We looked for the pressure at which ZnHgS2 (P3m1) has a volume per atom of 21.787 Å³, to within 0.090 Å³, using Stillinger-Weber in LAMMPS. Only the settings 0, 2, 4, 6 and 8 GPa were available for the runs.

Starting at 8 GPa, we obtained 20.489 Å³. Because pressure lowers the volume per atom and the last result was too low, the next setting followed directly: 4 GPa. Its run gave 21.391 Å³. From a linear estimate through the last two runs, the target lay at about 2.2 GPa. We ran the nearest available setting, 2 GPa, and got 21.839 Å³. This was close enough to 21.787 Å³, which ended the search after three runs.